Among 13 crystals of four elements, one with an effective hole mass of 0.535 mₑ, within 0.090 mₑ, is sought. Candidates are calculated one at a time with PBE in VASP 6.6.1. The following values of minimum direct gap for the candidates come from earlier calculations.

| candidate | minimum direct gap (eV) |
|---|---|
| Cd2SiSnN4 (Pc) | 0.6 |
| Li3NbTe4O12 (P1) | 3.1 |
| MgZnAl4O8 (Cm) | 3.3 |
| MgZn3HgTe5 (R3m) | 0.4 |
| Mg2ZnCdS4 (Pm) | 2.2 |
| YSc2AlO6 (R32) | 3.4 |
| Mg3Zn4CdTe8 (Pm) | 1.2 |
| MgPb4Se2S3 (Cm) | 1.1 |
| Sc2Sn2Te4Se (Cm) | 0.9 |
| Al2InSbAs2 (Cm) | 0.6 |
| BeCd2HgTe4 (Pm) | 0.6 |
| Sn2Pb4P2O13 (Imm2) | 1.5 |
| Sc2AlGaN4 (Pmm2) | 1.9 |

Earlier results for crystals of four elements show that those with a larger minimum direct gap mostly have a larger effective hole mass, and this guides the choice. The first calculation, for BeCd2HgTe4, gives 0.143 mₑ. Too low, so the search moves to a larger minimum direct gap. Sc2Sn2Te4Se, at 0.9 eV, gives 0.245 mₑ. By a straight line through the last two results, the target lies at a minimum direct gap of roughly 1.8 eV. Next is Sc2AlGaN4 (1.9 eV), with a result of 0.476 mₑ. Its result matches the target of 0.535 mₑ within the tolerance, and the search stops after three runs.